Candidates come from a set of 10 crystals that contain phosphorus, and LDA calculations in SIESTA 5.4.2 give the minimum direct gap of each in turn until one reaches 1.233 eV, within 0.090 eV. Before these calculations, we relax all crystal structures with PBEsol.

We already know the mean atomic mass of each candidate. The values follow.

```
candidate     structure  mean atomic mass (u)
Ca2MgP2H4O10        P-1                    17
In6AsPO8            P23                    58
Ga2B3P5            Imm2                    33
AlGa2In2P5          R3m                    55
GaIn3P4             R3m                    67
Al5GaP6              Pm                    33
Al3Ga2As3P2          Cm                    51
Al4Sb3P            Pmm2                    63
BP             wurtzite                    21
Ga2BP3             P3m1                    41
```

Earlier results for crystals that contain phosphorus show that those with a higher mean atomic mass mostly have a smaller minimum direct gap. This guides the choice of the next candidate. We start with In6AsPO8, which gives 0.405 eV. To bring the result up toward the target, we choose a lower mean atomic mass: AlGa2In2P5 with 55 u, giving 0.873 eV. This is too low, so the next candidate has a lower mean atomic mass: Al3Ga2As3P2, at 51 u. It gives 1.736 eV. The search closes without a result after three runs. To reach 1.233 eV, the crystal needs mean atomic mass between 51 u and 55 u, according to the results so far and the search rule. The untried candidates all fall outside that range. Of the computed crystals, AlGa2In2P5 gives the closest value, 0.873 eV.